The aim is to find the biaxial strain in the (001) plane at which Ge3N4 (Fd-3m) has a strain normal to the plane of 1.34 %, to within 0.10 %. Calculations were carried out with PBEsol in the unnamed plane-wave code. The available settings are limited to -1.5, -0.75, +0.75 and +1.5 %.

A first calculation at +0.75 % gives a value of -0.64 %. The result up to this point is too low. Given that a crystal that is stretched in a plane usually gets thinner across it, the setting -1.5 % is taken next, and it gives 1.30 %. This result is close enough to the target, within the stated tolerance, and the search ends at this point.